**Finding the pressure that gives Cs2Pb2I3Cl3 (P-4m2) a target volume per atom**

At which pressure does the volume per atom of Cs2Pb2I3Cl3 (P-4m2) come to 41.24 Å³, within 0.40 Å³? Calculations with PET-MAD-S 1.6 in UPET 0.3.1 answer the question. For this question, the data set offers runs at 0, 1.5, 3 and 6 GPa and nowhere else.

We start at 0 GPa and obtain 44.11 Å³. The value so far is too high. Since pressure lowers the volume per atom, the search moves to 1.5 GPa, which gives 41.18 Å³. That matches the target of 41.24 Å³ within the tolerance, and the search ends after two runs. Interpolating the results, we estimate that exactly 41.24 Å³ occurs at about 1.47 GPa.